Among 12 crystals that contain tantalum, which one comes to an elastic constant C11 of 540.8 GPa, within 10.0 GPa? To find out, PET-OMat-S calculations are run in UPET 0.3.1, one crystal at a time. Earlier calculations give the following values of mean nearest-neighbour distance for the candidates.

```
candidate   structure  mean nearest-neighbour distance (Å)
Ta5W2C7          R-3m                               2.2092
TaAl10Fe         P312                               2.7187
TiTa2Nb2N5      P-6m2                               2.2196
TaC            P6_3mc                               2.0854
TaP           WC type                               2.5426
TaNbCo6        P4/mmm                               2.5723
TaNb2C3         P-6m2                               2.2745
TaCoPtRu         P4mm                               2.6197
Ta3Nb4Ru7        P4mm                               2.7152
TaSi2C3         I-4m2                               1.9387
Hf2TaSi2       P4/mbm                               2.5773
Ta2Mo3CN4        P3m1                               2.1909
```

In previous results for crystals that contain tantalum, the elastic constant C11 is mostly lower when the mean nearest-neighbour distance is larger. That trend guides which candidate to try.

First calculated: Hf2TaSi2, giving 324.0 GPa.

Since the value lies below the target, we take Ta2Mo3CN4, whose mean nearest-neighbour distance is smaller at 2.1909 Å. Its result is 585.4 GPa.

From the last two results, a straight line meets the target at a mean nearest-neighbour distance of roughly 2.2568 Å. Among those left, TaNb2C3 is nearest with 2.2745 Å, and its result is 426.4 GPa.

Too low, so a smaller mean nearest-neighbour distance is wanted next. Ta5W2C7, with 2.2092 Å, gives 539.5 GPa.

So this crystal meets the target 540.8 GPa, and no further candidates need to be checked.